### Matching a required maximum zone-centre phonon frequency without LO shift within crystals of space group Amm2 that contain sulfur

This section searches 10 crystals of space group Amm2 that contain sulfur for a maximum zone-centre phonon frequency without LO shift of 331 cm⁻¹ ± 10 cm⁻¹. Calculations use MACE-MPA-0 in MACE 0.3.16, one candidate at a time.

Earlier calculations give the following mean nearest-neighbour distance for each candidate.

```
candidate,mean nearest-neighbour distance (Å)
NaLaTi2S6,2.44
AlGaIn6S8,2.51
MgCdSn2S4,2.56
KYHf2S6,2.60
Cd2SeSO8,1.70
Mg2Pb4TeSe4S,2.80
Ta2CS,2.19
NaLaHf2S6,2.58
Cd2Pb4TeSe4S,2.85
SrHf2PbS6,2.59
```

Trend used for selection, valid for crystals of space group Amm2 that contain sulfur: a larger mean nearest-neighbour distance usually goes with a lower maximum zone-centre phonon frequency without LO shift, according to earlier results. Candidate 1: AlGaIn6S8, result 407 cm⁻¹. The result exceeds the target. The next choice, KYHf2S6, has a larger mean nearest-neighbour distance of 2.60 Å and gives 406 cm⁻¹. The value is too high. Mg2Pb4TeSe4S, whose mean nearest-neighbour distance is larger at 2.80 Å, is calculated next and gives 267 cm⁻¹. The search ended without a match. Based on the results so far and the rule that guided the search, the wanted crystal should have a mean nearest-neighbour distance between 2.60 Å and 2.80 Å. None of the untried candidates lies in that range. The closest result was that of Mg2Pb4TeSe4S, at 267 cm⁻¹.